We calculate the Fermi velocity of 10 crystals of space group Cmmm that contain platinum one by one with PBE in VASP 6.6.1 until one reaches 2.333 ×10⁵ m/s within 0.200 ×10⁵ m/s.

Previous calculations already determine the volume per atom for every candidate, which the table summarises.

| candidate | volume per atom (Å³) |
|---|---|
| CuPt | 14.2 |
| NiCu2Pt | 12.8 |
| Fe2NiPt | 12.8 |
| AlCu2Pt | 13.7 |
| Fe2CoPt | 12.8 |
| Co2PtRh | 13.1 |
| PtIr3 | 14.8 |
| Ni3Pt | 12.3 |
| NiPtRu2 | 13.7 |
| Co2PdPt | 13.4 |

The choice follows a trend from earlier results for crystals of space group Cmmm that contain platinum: where the volume per atom is larger, the Fermi velocity is mostly higher as well.

Our first calculation, for Co2PtRh, gives a Fermi velocity of 3.067 ×10⁵ m/s.

This is too high, so we turn to a crystal with a smaller volume per atom: Fe2NiPt, with 12.8 Å³, which gives 4.224 ×10⁵ m/s.

For Fe2NiPt, the result departs from the target despite the rule of thumb. The volume per atom alone does not determine the outcome. Since the result is too high, the next candidate has a smaller volume per atom. We choose Ni3Pt (12.3 Å³) and obtain 2.374 ×10⁵ m/s.

This crystal meets the target of 2.333 ×10⁵ m/s, and the search stops.